Among 10 crystals of 5 elements, one with a formation energy of -0.56 eV/atom, within 0.09 eV/atom, is wanted. Calculations with PBE in CP2K 2026.2 treat one candidate at a time. Previous calculations supply the volume per atom for all candidates. They are listed below.

```
candidate      structure  volume per atom (Å³)
Ba3Sr3Pb2SO        I-42m                  36.6
LuAlGaInO6            Cm                  12.0
Lu2TaNbSi4O16      P-4m2                  11.1
Ga4Tl4TeSe6S        Amm2                  28.2
SrNbTlWO6          F-43m                  13.2
ZrHfTi2Pb4O12       Imm2                  14.2
BaSrHfSnO6          Pmmm                  14.5
Ag2As2Te2SeS3         Cm                  29.3
Ti4Ni2WMoSi8          Cm                  14.4
Ga4In4TeSe6S        Amm2                  27.4
```

Earlier work on crystals of 5 elements shows a common tendency. Those with the larger volume per atom mostly also have the higher formation energy. The next candidate is chosen with this in mind. The search starts with SrNbTlWO6. The result is -2.27 eV/atom. Too low a result points to a crystal with a larger volume per atom. The choice is Ga4In4TeSe6S, with 27.4 Å³. It yields -0.50 eV/atom. The tolerance is satisfied. The search ends with this crystal.